Candidate crystals of three elements for a prescribed longitudinal speed of sound

The question is which of 10 crystals of three elements has a longitudinal speed of sound of 5.477 km/s, to within 0.100 km/s. Candidates are calculated one after the other with PBE in SIESTA 5.4.2.

The mean nearest-neighbour distance of every candidate is known from earlier calculations. The following table collects these values.

| candidate | mean nearest-neighbour distance (Å) |
|---|---|
| ZrNbCl6 (Fm-3m) | 2.444 |
| Zn2TeSe (P4/mmm) | 2.779 |
| Cd4Se3S (P-43m) | 2.627 |
| Al3SbAs2 (P3m1) | 2.523 |
| AlGaF6 (R-3) | 1.852 |
| SnPbO3 (cubic perovskite) | 2.250 |
| Al4RhRu3 (Im-3m) | 2.603 |
| Hf4CN3 (Pm-3m) | 2.289 |
| Cs2PtCl6 (Fm-3m) | 2.646 |
| Sc3GeSn (Pm-3m) | 2.721 |

Among crystals of three elements, a larger mean nearest-neighbour distance mostly goes with a smaller value of the longitudinal speed of sound, according to earlier results. The search uses this relation. First, Cs2PtCl6 is examined. Its longitudinal speed of sound is 2.629 km/s. Since the result is too low, a candidate with a smaller mean nearest-neighbour distance is chosen. AlGaF6 has a mean nearest-neighbour distance of 1.852 Å and gives 5.462 km/s. This crystal is therefore the one sought, and the search ends.